I looked for the pressure at which Ta2O5 (I4/mmm) has a mean nearest-neighbour distance of 1.902 Å, within 0.002 Å. The runs used PBEsol in Quantum ESPRESSO 7.5. We can only run it at 0, 2.5, 5 and 10 GPa.

First I tried 2.5 GPa. The result was 1.891 Å.

We are too low at this point. It is known that pressure usually brings the atoms closer together. That points to 0 GPa, which gives 1.901 Å. This lies within the tolerance of the target. The search took two runs.